Calculations with PBEsol in ABINIT 10.8.3 are used to search 10 crystals that contain gallium for one with a formation energy of -2.3358 eV/atom, within 0.1000 eV/atom. Only one candidate is calculated at a time. Values of mean atomic mass, already available for all candidates, are listed here.

| candidate | structure | mean atomic mass (u) |
|---|---|---|
| Ga3SbAs2 | I-4m2 | 80 |
| Ga2SiGeO7 | Cm | 32 |
| Sc2Al4GaInO12 | P1 | 29 |
| GaBAsP | R3m | 47 |
| GaBP2 | R3m | 36 |
| Al2Ga2InP5 | R3m | 46 |
| AlGa2AsP2 | I-4m2 | 51 |
| KGaSnO4 | P6_3 | 42 |
| Sc2AlGaS6 | R3 | 38 |
| Y2VGaO7 | Cm | 37 |

For crystals that contain gallium, earlier results indicate that the formation energy is mostly higher where the mean atomic mass is higher. This trend is used in choosing the next candidate.

For Sc2AlGaS6, taken first, the formation energy comes out as -1.3565 eV/atom. Since the result exceeds the target, the next candidate should have a lower mean atomic mass. Sc2Al4GaInO12 is chosen (29 u), and -2.8524 eV/atom is obtained. A straight-line estimate gives a mean atomic mass of approximately 32 u for the target. Of the candidates left, Ga2SiGeO7 lies nearest, at 32 u, and a value of -2.0744 eV/atom is found. On the basis of the results obtained and the rule used to guide the search, the required crystal is expected to have a mean atomic mass between 29 u and 32 u. None of the candidates not yet calculated falls within this interval. The closest value found is that of Ga2SiGeO7, -2.0744 eV/atom, and the search is therefore ended after three runs.